### Which biaxial strain in the (001) plane gives ZnCu2O4 (I4_1/a) the wanted density

Here is how I found the biaxial strain in the (001) plane at which ZnCu2O4 (I4_1/a) has a density of 6.40 g/cm³, to within 0.02 g/cm³. All runs were done with PBEsol in VASP. Runs are possible only at -2.4, -1.2, 0, +1.2 and +2.4 %, so that is the set of settings to choose from.

I started at +1.2 % and got 6.23 g/cm³. The value so far was too low, and since stretching a crystal usually lowers its density, the next setting had to lie on the side that corrects this. I chose -1.2 %, which gave 6.41 g/cm³. Since this lies within the tolerance, the search was complete after two runs. Exactly 6.40 g/cm³ would lie at about -1.07 %, going by an interpolation between the runs.